### Tuning the work function of MoTe2 (single layer) by biaxial strain in its plane

The aim is to find the biaxial strain in its plane at which MoTe2 (single layer) has a work function of 4.39 eV, within 0.01 eV. Method: revPBE in Quantum ESPRESSO. All geometries come from an earlier relaxation with PBE. Calculations can be done at 0, +1.5, +3 and +6 % and at no other setting.

At +1.5 % the result is 4.48 eV. The value is above the target. With one run the direction is unknown, so a second run follows at +3 %. It gives 4.57 eV. The last two results, joined by a straight line, hit the target at about 0.0 %. A run at 0 %, the nearest setting, gives 4.38 eV. This is within the tolerance of the target, so the search ends.